# Biaxial strain in the (0001) plane needed for a chosen minimum direct gap in Si2Ge3 (R3m)

This search finds the biaxial strain in the (0001) plane for which the minimum direct gap of Si2Ge3 (R3m) equals 0.472 eV within 0.010 eV. Calculations: LDA, SIESTA. The structures were relaxed beforehand with PBE. The available settings are -2.4, -1.6, -0.8 and 0 %. No other settings can be run.

Starting at -0.8 % yields 0.432 eV. This is too low. One run does not show which way to go, so we try 0 %. It gives 0.347 eV.

Wrong direction. We switch to the other side, at -1.6 %, and obtain 0.502 eV. The search ends without a match. The target of 0.472 eV falls between the results for -1.6 % and -0.8 %, but both miss the tolerance. -1.6 % comes closest, at 0.502 eV. Linear interpolation gives about -1.26 % for the target.